**Choosing the pressure for a set Fermi velocity in Mo (bcc)**

The task is to find the pressure at which Mo (bcc) has a Fermi velocity of 7.963 ×10⁵ m/s, within 0.010 ×10⁵ m/s. The calculations use vdW-DF-C09 in SIESTA. The available settings are limited to 0, 2.5, 5, 7.5 and 10 GPa.

A first calculation at 2.5 GPa yields 8.037 ×10⁵ m/s. This is above the target. To learn which way to go, a second run is made at 7.5 GPa. It gives 8.164 ×10⁵ m/s.

The linear estimate from the last two runs is about -0.4 GPa. The next run uses the nearest available setting, 0 GPa, and gives 7.969 ×10⁵ m/s. This matches the target of 7.963 ×10⁵ m/s within the tolerance. The search stops here.